## Setting the lattice parameter c of Al2Sb4As3P3 (P3m1) through the pressure

Using PET-OMAD-S+D3(BJ) in UPET 0.3.1, I looked for the pressure that brings the lattice parameter c of Al2Sb4As3P3 (P3m1) to 25.0110 Å, to within 0.0800 Å. I should say that runs are possible at 0, 1, 2, 3 and 4 GPa and at nothing in between.

At 3 GPa, the first calculation gave 24.6572 Å. Up to now the value is too low. It is known that pressure usually shortens the lattice parameters. Following that, the search moves on to 1 GPa, where the result is 25.4604 Å. A straight line through the last two runs reaches the target at about 2.1 GPa. The nearest setting available is 2 GPa, which gave 25.0209 Å. This result is close enough to 25.0110 Å, so no further runs are needed. The search took three runs in total.

I have collected all of these runs in the table below, kept in the order in which they were made.

\begin{tabular}{lr}
\hline
pressure (GPa) & c (Å) \\
\hline
3 & 24.6572 \\
1 & 25.4604 \\
2 & 25.0209 \\
\hline
\end{tabular}